## Tuning the strain normal to the plane of AlGa3P4 (Cm) by means of the biaxial strain in the (010) plane

The aim here is to find the biaxial strain in the (010) plane at which AlGa3P4 (Cm) has a strain normal to the plane of −0.5 %, within 0.1 %, using PBEsol calculations in VASP. The workflow supports runs at the following settings only: -2, -1, +1 and +2 %.

The first run, at −2 %, gives 1.3 %. Because a crystal that is stretched in a plane usually gets thinner across it and the current value is too high, the workflow selects +1 % as the next setting. It returns −0.5 %. The result is close enough to −0.5 %, and the search stops here after two runs.